At which biaxial strain in the (100) plane does the density of MgZnSe2 (Cm) come to 4.236 g/cm³, to within 0.007 g/cm³? This question is addressed through r2SCAN calculations carried out in VASP 6.6.1. Calculations can be carried out only at the following settings: -1.6, -0.8, 0, +0.8 and +1.6 %.

The initial run was made at -1.6 % and produced 4.275 g/cm³. Because stretching a crystal usually lowers its density, a value that is too high indicates which side of the range to pursue. The run at -0.8 % was chosen on that basis and yields 4.239 g/cm³. The tolerance is met, and the search is accordingly closed.